## Band gap among crystals that contain lead

This section looks for a band gap of 2.0 eV, to within 0.1 eV, among 15 crystals that contain lead. The band gap of each candidate is computed separately with RPBE in PySCF. Before these calculations, all structures had been relaxed with PBE.

The following table lists the mean atomic mass of each candidate, which is already available.

```
candidate	mean atomic mass (u)
Pb4SeS3 (I4/mmm)	125.5
PbIBr (P4/nmm)	138.0
La4PbSb2 (I-42d)	143.8
CdPbTeS (R3m)	119.8
TiSnPb2O6 (I4mm)	67.7
PbTiO3 (P4mm)	60.6
SiPb3 (R3m)	162.4
Si2Ge3Pb (Cm)	80.2
SnPbSeS (P4/mmm)	109.2
Pb4SeS3 (Pmmm)	125.5
PbBrCl (P4/nmm)	107.5
SiPb (I-4m2)	117.6
ScTaPb2O6 (Fm-3m)	73.6
BaZr2PbO6 (Amm2)	62.3
Pb4SeS3 (P2/c)	125.5
```

For crystals that contain lead, earlier results indicate that the band gap is mostly smaller where the mean atomic mass is higher. The choice of candidates follows this.

The search begins with PbIBr. Its band gap is 1.6 eV. The value is too low, so we turn to Pb4SeS3 (I4/mmm), whose mean atomic mass is lower at 125.5 u. Its result is 0.5 eV. Against the rule of thumb, the value for Pb4SeS3 (I4/mmm) departs from the target. The mean atomic mass is therefore only a partial guide, and the search continues. Being below the target, this calls for a lower mean atomic mass. Si2Ge3Pb, at 80.2 u, gives 0.0 eV. Contrary to the rule of thumb, Si2Ge3Pb lies further from the target. The mean atomic mass alone does not decide the result, and the search goes on. Being below the target, this calls for a lower mean atomic mass. PbTiO3, at 60.6 u, gives 2.0 eV. The crystal matches the target value 2.0 eV within the tolerance, which ends the search.